## Searching crystals of two elements for a target Fermi velocity

This section identifies which of 9 crystals of two elements has a Fermi velocity of 3.436 ×10⁵ m/s, within 0.070 ×10⁵ m/s. We calculated candidates one by one with r2SCAN in the unnamed code. Before these calculations, the structures were relaxed with PBE+D3(BJ). Below, the candidates are listed with their known mean atomic mass.

```
candidate          mean atomic mass (u)
VSe2 (CdI2 type)                     70
HfTe2 (CdI2 type)                   145
TiSe2 (CdI2 type)                    69
PtTe2 (CdI2 type)                   150
VS2 (CdI2 type)                      38
CuBr2 (C2/m)                         74
VS2 (R-3m)                           38
NbS2 (CdI2 type)                     52
IrS2 (CdI2 type)                     85
```

Earlier results for crystals of two elements show that those with a higher mean atomic mass mostly have a higher Fermi velocity. We used this to guide the choice.

For VSe2, the first candidate, the Fermi velocity is 2.655 ×10⁵ m/s. The result falls short of the target. IrS2, with its higher mean atomic mass of 85 u, gives 4.599 ×10⁵ m/s. A linear estimate places the target near a mean atomic mass of 76 u. The closest remaining candidate is CuBr2, with 74 u, which gives 3.473 ×10⁵ m/s. Its value matches 3.436 ×10⁵ m/s within the tolerance, so this crystal is the one we looked for.